For Cr2GaC (P6_3/mmc), the thickness of a film with (10-10) faces giving a net spin moment per atom of 0.94 μB (within 0.01 μB) is determined by a series of r2SCAN runs in the unnamed code. Prior to these calculations, the structures had been relaxed with PBEsol. No settings other than 4.9, 7.4, 9.8 and 12.3 Å were considered in the runs.

A first run at 4.9 Å gives 0.96 μB.

The first run was made at the extreme setting and gave a value that is too high, so only settings on one side remain. The next run, at 7.4 Å, gives 0.94 μB. The target of 0.94 μB is met within the tolerance, and the search is stopped.